Tuning the volume per atom of HfS2 (CdI2 type) by biaxial strain in the (0001) plane

This search looks for the biaxial strain in the (0001) plane at which the volume per atom of HfS2 (CdI2 type) hits 23.22 Å³ to within 0.10 Å³, using optB88-vdW as implemented in CP2K. The setup allows runs at -3, -1.5, 0, +1.5 and +3 % and at nothing in between.

At -3 % the result is 21.28 Å³. The value so far is too low. Since stretching a crystal usually gives it more volume, the next setting to try is 0 %, which gives 22.29 Å³. A linear estimate from the last two runs points to about +2.8 %. We run at the closest available setting, +3 %, and get 23.27 Å³. This is close enough to the target of 23.22 Å³, and the search stops after three runs.